## Density of In2AsP (R3m) as a function of biaxial strain in the (0001) plane

This section searches for the biaxial strain in the (0001) plane that gives In2AsP (R3m) a density of 5.208 g/cm³, with a tolerance of 0.010 g/cm³. All runs use GFN1-xTB, as implemented in tblite 0.8.0. Calculations are available only at -2, -1, 0, +1 and +2 %.

A first calculation at 0 % gives 5.113 g/cm³.

It is known that stretching a crystal usually lowers its density. With the value so far too low, the search moves to -2 %, which yields 5.230 g/cm³.

The runs at -2 % and 0 % lie on either side of the target. At -1 %, between them, the value is 5.171 g/cm³.

The search ends without a match. Settings -2 % and -1 % are neighbours and bracket 5.208 g/cm³, yet both results fall outside the tolerance. The nearest result is 5.230 g/cm³, from -2 %, and a straight line between the two gives the target at roughly -1.6 %.